The question was at which thickness of a film with (110) faces the minimum direct gap of InSb (zinc blende) reached 0.47 eV, within 0.02 eV. It was answered with optB88-vdW calculations in SIESTA. All crystals were taken in structures that had already been relaxed with r2SCAN. Runs were available for 6.9, 9.2, 11.5 and 13.8 Å, and only for these.

The first run, at 11.5 Å, gave 0.55 eV. Since the result was too high and a single run gave no direction, a second run followed at 13.8 Å. The result was 0.46 eV. This was within the tolerance, and the search ended after two runs.